**A search among films that contain magnesium for a prescribed surface energy**

Among 12 films that contain magnesium, we seek one with a surface energy of 0.35 J/m² to within 0.05 J/m², calculating the surface energy with PBEsol in the unnamed code for one candidate at a time. The table below gives the mean nearest-neighbour distance of each candidate, taken from previous calculations.

| candidate | crystal structure | film | mean nearest-neighbour distance (Å) |
|---|---|---|---|
| MgAg2GeTe4(100) | I-42m | 9.5 Å | 2.622 |
| Mg3Zn2CdO6(10-10) | P31m | 5.0 Å | 1.915 |
| MgNi2P(100) | Pnma | 6.4 Å | 2.295 |
| MgSn2Pb2Se5(100) | Imm2 | 8.3 Å | 2.721 |
| MgCN2(11-20) | P6_3/mmc | 8.1 Å | 1.449 |
| MgSb2O6(100) | P4_2/mnm | 4.7 Å | 1.936 |
| MgSc2N(10-10) | P6_3/mmc | 8.3 Å | 2.370 |
| Mg2CdSe3(010) | Cc | 12.7 Å | 2.548 |
| MgZn2CdS4(11-20) | P3m1 | 9.8 Å | 2.328 |
| NaMgF3(001) | Pnma | 10.7 Å | 2.024 |
| MgZnTe2(110) | I-42d | 11.1 Å | 2.637 |
| MgZnCdO3(010) | Cm | 8.3 Å | 1.955 |

For films that contain magnesium, earlier data suggest that the surface energy is mostly lower where the mean nearest-neighbour distance is larger, which is used to direct the search.

For the first candidate, MgZnCdO3(010), the calculated surface energy is 1.05 J/m².

Since the result lies above the target, the next candidate should have a larger mean nearest-neighbour distance. The choice is Mg2CdSe3(010) (2.548 Å), giving 0.43 J/m².

Joining the two most recent results with a straight line indicates a mean nearest-neighbour distance of roughly 2.625 Å. MgAg2GeTe4(100), at 2.622 Å, is the closest remaining choice and returns 0.55 J/m².

With MgAg2GeTe4(100), the result diverges from the target despite the rule of thumb, suggesting that factors other than the mean nearest-neighbour distance also play a role. The search goes on. With the value too high, a larger mean nearest-neighbour distance is sought, and MgSn2Pb2Se5(100) (2.721 Å) is selected. It returns 0.35 J/m².

This crystal thus satisfies the target, and the search ends after four runs in total.